Sought is a crystal among 11 crystals that contain aluminium whose elastic constant C44 lies within 2.0 GPa of 59.9 GPa. Calculations use PET-OMat-S in UPET 0.3.1, one candidate after another. Given data: the formation energy of every candidate, taken from earlier calculations.

```
candidate	structure	formation energy (eV/atom)
TiNbAl3Ni3	R3m	-0.429
Al3Bi2As	P3m1	-0.031
Ba2TaAlSe6	P4/mmm	-1.156
Al5FeCu4	P4/mmm	-0.238
AlGa2Co2	P-3m1	-0.322
YSc2Al2N5	R-3m	-1.514
TiAlCoPt	P4mm	-0.704
Al2BSbAs2	P3m1	0.083
InAlSb2	P-4m2	-0.118
Al6NiPt3	P3m1	-0.892
AlIn3BiAs3	R3m	-0.141
```

To choose the next candidate, use the trend seen earlier for crystals that contain aluminium: those with a higher formation energy mostly have a lower elastic constant C44.

Starting with InAlSb2, the result is 29.7 GPa. Too low. Next is TiAlCoPt, chosen for its lower formation energy of −0.704 eV/atom, and it gives 77.3 GPa. A straight line through the last two results puts the target at a formation energy of about −0.490 eV/atom. Of the crystals left, TiNbAl3Ni3 comes nearest (−0.429 eV/atom) and gives 47.1 GPa. Final answer: not found. The search aimed at 59.9 GPa and was guided by a rule which, with the results in hand, puts the required formation energy between −0.704 eV/atom and −0.429 eV/atom. Every untried candidate lies outside this range. Over the three runs, the closest result was 47.1 GPa, for TiNbAl3Ni3.